This search looks for the pressure that gives SrAl2SnO6 (I-42m) a volume per atom of 10.188 Å³ ± 0.020 Å³. The runs are made with PET-MAD-S 1.6 in UPET 0.3.1. Runs are possible only at 0, 2, 4 and 6 GPa.

The first run, at 0 GPa, gives 10.308 Å³. So far the value is too high. It is known that pressure lowers the volume per atom. This points to 2 GPa as the next setting. The result is 10.190 Å³. This meets the target of 10.188 Å³. The search took two runs.